The strain along [001] under uniaxial stress that brings Si2GeO6 (C222) to a chosen minimum direct gap

This search looks for the strain along [001] under uniaxial stress that gives Si2GeO6 (C222) a minimum direct gap of 6.519 eV, within 0.007 eV. Each run is a calculation with HSE06@PBE in GPAW. These calculations start from structures relaxed with PBEsol. The calculations could be run only at 0, +1, +2 and +3 %.

The first run, at +3 %, gives 6.469 eV.

Starting at one end of the range gave a value below the target. The search can now only go in one direction. It continues with +2 %. The result there is 6.519 eV. With 6.519 eV at +2 %, the target of 6.519 eV is met. Two runs were needed in all.